Screening crystals that contain sulfur for a target volume per atom

Which of 12 crystals that contain sulfur has a volume per atom of 17.65 Å³, within 0.40 Å³? We calculate the volume per atom one candidate at a time with PET-OMAD-S in UPET 0.3.1.

The table below gives the known mean atomic mass of every candidate.

| candidate | mean atomic mass (u) |
|---|---|
| NaLiSO (P3m1) | 19.5 |
| SrCaTeS (R3m) | 71.8 |
| Mg4Te2SeS (P4/mmm) | 57.9 |
| PdS2 (Pbca) | 56.8 |
| SnS2 (rutile) | 60.9 |
| Cu2GeS3 (Imm2) | 49.3 |
| MgHg2S3 (I-4m2) | 86.9 |
| MoPbS4 (Cmmm) | 71.9 |
| Cd7SeS6 (R3m) | 75.6 |
| HfTi2SnS8 (C222) | 54.1 |
| NbWS4 (Cmmm) | 67.5 |
| Cd3Se2S (Imm2) | 87.9 |

Earlier results for crystals that contain sulfur show that those with a higher mean atomic mass mostly have a larger volume per atom, which guides our choice among them.

1. The first result, for NbWS4, is 18.76 Å³.
2. The value is above the target. The next candidate should have a lower mean atomic mass. SnS2 has 60.9 u, and it gives 23.22 Å³.
3. For SnS2, the value went the wrong way despite its mean atomic mass, which shows that other factors matter too. The search goes on. To bring the value down, the search moves to a lower mean atomic mass and takes NaLiSO (19.5 u), which gives 16.21 Å³.
4. The value is too low, and Cu2GeS3, having a higher mean atomic mass of 49.3 u, is therefore examined. It gives 17.93 Å³.

This crystal is the one we were looking for, and the search ends here after four runs.